# Finding the shear strain ε_xy that gives ZnSe (zinc blende) a chosen band gap

We want to know the shear strain ε_xy at which ZnSe (zinc blende) has a band gap of 1.10 eV, to within 0.01 eV. The runs below were done with PBEsol in the unnamed code. Calculations are available only at the following settings: 0, +0.29, +0.57, +0.86, +1.14, +1.43, +1.71 and +2 %.

A first calculation at 0 % yields 1.24 eV. The first run was made at an extreme setting, and the result was above the target. Only one side of the range is left to try. With +0.57 % the value is 1.20 eV. From a linear estimate based on the last two runs, the target should lie at about +1.99 %. Running at +2 %, the closest available setting, gives 1.10 eV. The run at +2 % gives 1.10 eV and meets the target of 1.10 eV. In total we needed three runs.

The following table gathers the runs discussed above and keeps the order in which they were made.

| strain (%) | band gap (eV) |
|---|---|
| 0 | 1.24 |
| 0.57 | 1.20 |
| 2 | 1.10 |